Candidates among crystals that contain antimony for a required transverse speed of sound

Which of 10 crystals that contain antimony has a transverse speed of sound of 3.35 km/s, within 0.04 km/s? The transverse speed of sound is calculated with MACE-MPA-0+D3(BJ) in MACE, one candidate at a time. The mean nearest-neighbour distance of each candidate is known from earlier calculations and is listed in the following table.

\begin{tabular}{lrr}
\hline
candidate & structure & mean nearest-neighbour distance (Å) \\
\hline
AlGaIn3Sb5 & R3m & 2.7203 \\
Ta3SbO10 & Pm & 1.9433 \\
CuSiSbS & R3m & 2.2729 \\
Al2Ga5InSb2P6 & Pm & 2.4009 \\
In3Sb3Te4SeS4 & Cm & 2.7475 \\
Ga4SbAsP2 & P-42m & 2.4220 \\
Ga3SbAs2 & Pm & 2.4852 \\
Al3SbAs2 & Pm & 2.4769 \\
Li2TaSbO6 & R3 & 1.9859 \\
In3SbAs2 & Pm & 2.6766 \\
\hline
\end{tabular}

For crystals that contain antimony, a lower transverse speed of sound has mostly been found together with a larger mean nearest-neighbour distance in earlier results, and candidates are chosen on this basis. For Ga4SbAsP2, the first candidate, a transverse speed of sound of 2.80 km/s is calculated. As the value lies below the target, Li2TaSbO6 is selected, having a smaller mean nearest-neighbour distance of 1.9859 Å. It gives 2.52 km/s. The result for Li2TaSbO6 moved away from the target, contrary to the rule of thumb, so the mean nearest-neighbour distance is evidently not the only factor. The search is continued. As the value lies below the target, Ta3SbO10 is selected, having a smaller mean nearest-neighbour distance of 1.9433 Å. It gives 3.36 km/s. The target, 3.35 km/s, is met by this crystal, which is therefore the one sought.